Which of 12 crystals that contain cobalt has a density of states near the Fermi level of 1.195 states/eV per atom, within 0.050 states/eV per atom? We calculate the density of states near the Fermi level candidate by candidate with PBEsol in VASP. Earlier calculations give the mean nearest-neighbour distance for every candidate, as the following table shows.

| candidate | structure | mean nearest-neighbour distance (Å) |
|---|---|---|
| Co2Ni2Si3Ge | Pm | 2.27 |
| CoRu2Sn | Heusler | 2.65 |
| TaVCo4 | F-43m | 2.44 |
| FeCo2Se4 | C2/m | 2.35 |
| Ti2CoPdSi4 | Pm | 2.36 |
| MgCdCo2O4 | R3m | 1.96 |
| CoPtSi2 | P2_1 | 2.35 |
| MnCoNi2B2 | Cm | 2.09 |
| Fe3Co5 | Pm | 2.40 |
| ZnCo2As | Heusler | 2.47 |
| NbCoMo | Ima2 | 2.50 |
| Co3Sn2 | R-3m | 2.55 |

The choice follows a trend seen in earlier results for crystals that contain cobalt. Those with a larger mean nearest-neighbour distance mostly also have a higher density of states near the Fermi level. We start with NbCoMo. The calculation gives 1.092 states/eV per atom. Since the result is too low, we go to a larger mean nearest-neighbour distance: Co3Sn2, at 2.55 Å, gives 1.204 states/eV per atom. That is within the tolerance, so the search has found its crystal.